We want to find the strain along [100] under uniaxial stress at which Al2Ga2As3P (Cm) has a uniaxial stress of 1.367 GPa, within 0.300 GPa. The runs are done with r2SCAN, using VASP 6.6.1. The calculations are limited to a fixed set of settings, namely -2, -1, +1 and +2 %, and no values in between are available.

The first calculation is done at -2 %. It gives -2.825 GPa.

The value so far is too low. Since more stretching needs more tensile stress, the next setting should lie on the side this indicates, and so we take +1 %, which gives 1.406 GPa.

The result is close enough to the target of 1.367 GPa, and no further runs are needed.

If we interpolate between the runs, the value of exactly 1.367 GPa falls near +0.97 %.